## Selecting from crystals with the rock-salt structure by maximum zone-centre phonon frequency without LO shift

The question is which of 8 crystals with the rock-salt structure reaches a maximum zone-centre phonon frequency without LO shift of 211.53 cm⁻¹, with a tolerance of 9.00 cm⁻¹. r2SCAN calculations in VASP 6.6.1 test one candidate at a time. From earlier calculations, the bulk modulus of every candidate is already known.

```
candidate	bulk modulus (GPa)
TiGe	118.49
YN	170.06
ScSb	70.51
TaSi	169.61
TiSi	118.21
SrSe	44.85
KF	36.27
InTe	46.38
```

Earlier results for crystals with the rock-salt structure show that those with a higher bulk modulus mostly have a higher maximum zone-centre phonon frequency without LO shift, and this guides the choice.

1. Calculated first, InTe gives a maximum zone-centre phonon frequency without LO shift of 82.30 cm⁻¹.
2. The value falls short, so the next candidate has a higher bulk modulus: TiSi (118.21 GPa), giving 401.08 cm⁻¹.
3. A straight line through the last two results puts the target at a bulk modulus of about 75.50 GPa. Of those left, ScSb comes nearest (70.51 GPa), and it gives 211.64 cm⁻¹.

This crystal meets the target within the tolerance, which ends the search.